## Searching films with (0001) faces for a chosen ionisation energy

Among 10 films with (0001) faces, we search for one with an ionisation energy of 8.29 eV, within 0.08 eV, calculating each candidate in turn with PBE+D3(BJ) in CP2K. The structures come from an earlier relaxation with PBEsol. Each candidate's band gap comes from earlier calculations and appears in the table below.

| candidate | crystal structure | film | band gap (eV) |
|---|---|---|---|
| Ga3NO3(0001) | P6_3/m | 7.8 Å | 0.76 |
| In2S3(0001) | R-3c | 5.9 Å | 1.39 |
| Lu2O3(0001) | P-3m1 | 5.7 Å | 3.42 |
| Ga2O3(0001) | R-3c | 9.0 Å | 2.89 |
| Al2O3(0001) | R-3c | 6.5 Å | 5.14 |
| Si3N4(0001) | P6_3/m | 7.3 Å | 1.95 |
| GaInO3(0001) | R-3 | 18.8 Å | 1.74 |
| SiO2(0001) | P3_221 | 5.5 Å | 3.51 |
| GeSn(0001) | R-3m | 7.1 Å, H-capped | 0.24 |
| AlInTe3(0001) | R-3 | 6.5 Å | 0.40 |

In earlier results for films with (0001) faces, candidates whose band gap is larger mostly have an ionisation energy that is higher. This guides which one the search tries.

GeSn(0001) goes first, with an ionisation energy of 4.68 eV.

Since the value lies below the target, we choose SiO2(0001) for its larger band gap, 3.51 eV. Its result is 8.32 eV.

That matches the target of 8.29 eV, and the search ends after two runs.